Screening crystals that contain tantalum for a target minimum direct gap

Using optB88-vdW in CP2K, we calculate the minimum direct gap of 10 crystals that contain tantalum one by one until one reaches 0.8 eV within 0.1 eV.

Earlier calculations give the mean nearest-neighbour distance of each candidate, as the table lists.

```
candidate  structure  mean nearest-neighbour distance (Å)
LuTaO4         P-4m2                                 2.07
Ta2O5           C2/c                                 1.90
TaReMo2S8       Imm2                                 2.42
ScTaCl8           P2                                 2.34
TaSbCl8         Cmmm                                 2.40
Ta2O5           Cmmm                                 1.93
RbLiTa2O6       Pmm2                                 2.03
LiTaTe2     P6_3/mmc                                 2.85
TaAlO4         P-4m2                                 1.91
TaAlC2        P6_3mc                                 2.03
```

Among crystals that contain tantalum, a larger mean nearest-neighbour distance mostly goes with a smaller minimum direct gap, according to earlier results. The search uses this to pick the next candidate. We begin with RbLiTa2O6, which gives 2.5 eV. The result exceeds the target. We therefore pick TaReMo2S8, whose mean nearest-neighbour distance is larger at 2.42 Å, and obtain 1.4 eV. Since the value lies above the target, we choose a larger mean nearest-neighbour distance and calculate LiTaTe2 (2.85 Å), which gives 0.8 eV. That matches the target of 0.8 eV, and the search stops after three runs.